Target: a band gap of 5.898 eV for KH (rock salt), with a tolerance of 0.001 eV. The setting to vary is the pressure, and the calculations use G0W0@LDA in ABINIT 10.8.3. All structures used here come from a prior relaxation with PBEsol. Only the settings 0, 1.5, 3 and 6 GPa are available, so the search is limited to these values.

First setting: 6 GPa. Result: 5.787 eV. The value from the first run, made at the extreme setting, is too low. With only one direction left, we take 3 GPa next. The result is 5.885 eV. Right direction, but still short. Going on to 1.5 GPa gives 5.898 eV. This is close enough to 5.898 eV: 5.898 eV at 1.5 GPa, found in three runs.